Among 11 crystals that contain sulfur, a crystal with a longitudinal speed of sound of 3.19 km/s, within 0.05 km/s, is sought. Calculations with Stillinger-Weber in LAMMPS 22 Jul 2025 are carried out for one candidate after another. Below, the mean atomic mass, already known for every candidate, is listed.

| candidate | mean atomic mass (u) |
|---|---|
| CdHgS2 (P-4m2) | 94 |
| Hg4Se3S (Pm) | 134 |
| Zn3HgSe2S2 (P3m1) | 77 |
| Cd5Hg3SeS7 (P3m1) | 92 |
| ZnHg4S5 (R3m) | 103 |
| Zn5Hg3S8 (Pm) | 74 |
| Zn5HgTe5S (P3m1) | 100 |
| Zn5TeSe2S2 (I-4m2) | 68 |
| CdHgS2 (Cm) | 94 |
| Zn5Cd2HgS8 (Pm) | 63 |
| ZnCd3TeSe2S (Pm) | 90 |

For crystals that contain sulfur, earlier results indicate that the longitudinal speed of sound mostly falls as the mean atomic mass rises. Candidates were therefore chosen on this basis.

The calculation for the first candidate, Zn3HgSe2S2, yields 4.46 km/s. Since the value is too high, a candidate with a higher mean atomic mass is chosen. ZnHg4S5 (103 u) gives 3.96 km/s. A crystal with a higher mean atomic mass is required, as the last value is too high. Hg4Se3S, whose mean atomic mass is 134 u, yields 3.18 km/s. The target of 3.19 km/s is matched within the tolerance by this crystal, and the search was closed after three runs.